Let us find, among 9 crystals that contain hafnium, one whose Young's modulus is 189.8 GPa within 9.0 GPa. We calculate the candidates one by one with PET-OMat-S in UPET. We start from the formation energy of the candidates, which earlier calculations provide:

```
candidate,formation energy (eV/atom)
Hf6TaSi7 (C2/m),-0.49
Hf4Ni7Ge6 (Im-3m),-0.58
Hf2CoNi3Si4 (C222),-0.74
HfVW2Si4 (Pm),-0.26
HfCo2 (cubic Laves),-0.38
HfTiB2 (P2_1/m),-0.75
CaHfNi4Si4 (C2/m),-0.68
HfNbGa4 (Pmmm),-0.20
ZrHfTiN3 (I4mm),-1.78
```

For crystals that contain hafnium, earlier results show the formation energy and the Young's modulus mostly moving in opposite directions, so a higher formation energy suggests a lower Young's modulus. That guides our choice.

We start with Hf4Ni7Ge6, which gives 146.8 GPa.

Being below the target, the result points to a lower formation energy. For HfTiB2 (formation energy -0.75 eV/atom), the calculation gave 362.6 GPa.

Using a linear estimate through the last two points, we aim for a formation energy of about -0.61 eV/atom. That leads us to CaHfNi4Si4, with -0.68 eV/atom, and the result is 164.5 GPa.

This is too low, so a crystal with a lower formation energy is chosen next: Hf2CoNi3Si4, with a formation energy of -0.74 eV/atom. It gives 194.8 GPa.

The result is close enough, so the search can stop here with this crystal.